Among 11 crystals of space group P-3m1, I searched for one whose effective electron mass is 0.788 mₑ to within 0.040 mₑ. Each candidate was calculated separately with PBE in CP2K 2026.2. I start from the band gap of the candidates, which earlier calculations have already determined. The values are listed below.

```
candidate,band gap (eV)
Mg2PbSe2S,1.078
KTlCl2,3.667
CsK2ScV2O8,3.036
HfTiO4,3.414
Ba3Nb2CdO9,2.994
SrMgNb2Pb2O9,2.752
ZrSn2Pb3O9,2.422
Al3Ga4InO12,2.161
ScAl2BiO6,1.991
KAgBr2,2.110
CsRb2Sn3I9,0.415
```

For crystals of space group P-3m1, earlier results show that a larger band gap mostly goes with a larger effective electron mass, and I choose the next candidate on that basis.

I started with ScAl2BiO6 and obtained 0.430 mₑ.

The result is below the target. Next came SrMgNb2Pb2O9, with a larger band gap of 2.752 eV, which gave 0.656 mₑ.

The two latest results, joined by a straight line, point to a band gap of roughly 3.196 eV. I chose CsK2ScV2O8, whose band gap of 3.036 eV is closest, and got 1.290 mₑ.

By a linear estimate from the last two results, the target corresponds to a band gap near 2.811 eV. The closest candidate left is Ba3Nb2CdO9, at 2.994 eV. It gave 1.039 mₑ.

I stopped after four runs without finding the crystal. Given the search rule and my results, its band gap should lie between 2.752 eV and 2.994 eV, and every untried candidate falls outside that range. The best I reached was 0.656 mₑ for SrMgNb2Pb2O9.